### Selection of a crystal by density from crystals that contain oxygen

Among 13 crystals that contain oxygen, the search looks for a density of 7.326 g/cm³, allowing 0.200 g/cm³. Each candidate is calculated separately with PET-OMAD-S in UPET. The mean atomic mass of every candidate is already known and is listed below.

```json
[
  {"candidate": "NbVO5 (Cc)", "mean atomic mass (u)": 32.0},
  {"candidate": "Ga2O3 (R-3c)", "mean atomic mass (u)": 37.5},
  {"candidate": "LaGaO3 (R-3c)", "mean atomic mass (u)": 51.3},
  {"candidate": "LuTaO4 (C2/c)", "mean atomic mass (u)": 70.0},
  {"candidate": "ZrPbSeO2 (P4mm)", "mean atomic mass (u)": 81.9},
  {"candidate": "Ca2ZnWO6 (Fm-3m)", "mean atomic mass (u)": 42.5},
  {"candidate": "Rb2MoO4 (C2/m)", "mean atomic mass (u)": 47.3},
  {"candidate": "BaCuO2 (Cmcm)", "mean atomic mass (u)": 58.2},
  {"candidate": "SrAs2O6 (P-31m)", "mean atomic mass (u)": 37.1},
  {"candidate": "Ge2SnO6 (C222)", "mean atomic mass (u)": 40.0},
  {"candidate": "TeSeO4 (Ima2)", "mean atomic mass (u)": 45.1},
  {"candidate": "ZnCuRh4O8 (F-43m)", "mean atomic mass (u)": 47.8},
  {"candidate": "Ru3WO8 (R-3)", "mean atomic mass (u)": 51.3}
]
```

Earlier results for crystals that contain oxygen show that those with a higher mean atomic mass mostly have a higher density. This guides the choice of candidates.

Run 1: Ca2ZnWO6, with a density of 5.898 g/cm³.

The result falls short of the target. Next comes LaGaO3, whose mean atomic mass is higher at 51.3 u. Result: 7.133 g/cm³.

This matches 7.326 g/cm³ within the tolerance. The search ends here.